**Search among crystals that contain cerium for a crystal with a given band gap**

The question is which of 10 crystals that contain cerium has a band gap of 4.51 eV, within 0.20 eV. I calculate the band gap for one candidate at a time with HSEsol in VASP. For the structures, I used those obtained earlier by relaxation with PBEsol.

I use the known mean atomic mass of each candidate, given in this table:

```
candidate	mean atomic mass (u)
CeHfO4 (P4/mmm)	63.77
Sr2CeSnO6 (P4/mmm)	53.01
Ce3InO (Pm-3m)	110.24
Ce3HfO8 (Pm-3m)	60.57
Ba2CeSnO6 (P4/mmm)	62.95
BaSrCeSnO6 (Pmmm)	57.98
CeO2 (fluorite)	57.37
CeHf3O8 (Pm-3m)	66.97
CeTe (rock salt)	133.86
SrCe2PbO6 (R3)	67.11
```

In earlier results for crystals that contain cerium, the ones with a higher mean atomic mass have mostly shown a smaller band gap. This guides which candidate I try next.

The first candidate is Ce3HfO8, which gives 3.62 eV. With the result below the target, I go to a lower mean atomic mass and calculate Sr2CeSnO6 (53.01 u). It gives 4.51 eV. That matches the target of 4.51 eV within the tolerance, and I stop after two runs.